**Finding the share of O replaced by S that gives BaO (NiAs type) a chosen lattice parameter a**

I want to find the share of O replaced by S at which BaO (NiAs type) has a lattice parameter a of 3.7274 Å, within 0.0300 Å. For this I use PBEsol in VASP. For this question I work with the settings 0, 25, 50, 87.5 and 100 % only, because those are the ones at which a run can be done.

Starting at 87.5 %, I find 4.2720 Å. The value is too high. With only one run I cannot yet tell in which direction to move, so I make a second run at 100 %, which gives 4.3370 Å. The value moved the wrong way. I try 50 %, on the opposite side, and obtain 4.2093 Å. The value moved towards the target without reaching it, so I go further, to 25 %. It gives 3.8580 Å. Right direction, too small a step. Moving on to 0 %, I find 3.7458 Å. With 3.7458 Å at 0 %, I have reached 3.7274 Å within the tolerance, after five runs in total.